The question is which biaxial strain in the (010) plane brings the mean nearest-neighbour distance of WMoAs2P2 (Cm) to 2.380 Å, within 0.001 Å. Calculations with r2SCAN in VASP 6.6.1 answer it. Runs are available only at 0, +0.75, +1.5 and +2.25 %.

First run, at +1.5 %: 2.372 Å.

The last result was too low. Given that stretching a crystal usually moves its atoms apart, +2.25 % is chosen next. It yields 2.380 Å. This meets the target. Result: +2.25 %, 2.380 Å, after two runs.